Using revPBE in GPAW, I compute the maximum atomic spin moment of one candidate after another among 10 crystals of space group P4/mmm until one is at 2.53 μB to within 0.05 μB. The structures are not relaxed at this level. I took them from a PBE relaxation done beforehand. From earlier calculations I already have the density of states near the Fermi level of each candidate:

<table>
<tr><th>candidate</th><th>DOS within 0.2 eV of the Fermi level (states/eV per atom)</th></tr>
<tr><td>Mn6GeSn</td><td>1.054</td></tr>
<tr><td>Fe6CoPt</td><td>0.613</td></tr>
<tr><td>Co2Cu</td><td>1.419</td></tr>
<tr><td>MnFeNi2</td><td>0.757</td></tr>
<tr><td>Fe6PtGe</td><td>0.772</td></tr>
<tr><td>GaFe2Co</td><td>0.718</td></tr>
<tr><td>Fe2CoSi</td><td>0.807</td></tr>
<tr><td>Ba2TaFeO6</td><td>0.229</td></tr>
<tr><td>FeNi</td><td>0.626</td></tr>
<tr><td>AlFe2Co</td><td>0.810</td></tr>
</table>

From what I have seen before for crystals of space group P4/mmm, the maximum atomic spin moment tends to fall as the density of states near the Fermi level rises. I pick candidates on that basis. First run: Fe2CoSi, with a maximum atomic spin moment of 2.20 μB. The result is below the target, so I picked Fe6CoPt, with a lower density of states near the Fermi level of 0.613 states/eV per atom. Result: 2.73 μB. The last two results point, along a straight line, to a density of states near the Fermi level near 0.686 states/eV per atom. I ran GaFe2Co, whose density of states near the Fermi level is 0.718 states/eV per atom, and got 2.46 μB. The linear estimate from the last two results is a density of states near the Fermi level of about 0.691 states/eV per atom. The closest remaining candidate is FeNi, at 0.626 states/eV per atom, which gives 2.66 μB. I am closing this search without a match. Going by the results so far and the rule I used to pick candidates, the crystal I want should have a density of states near the Fermi level between 0.626 states/eV per atom and 0.718 states/eV per atom, but none of the untried candidates falls in that range. The closest I got, after four runs, was 2.46 μB, for GaFe2Co.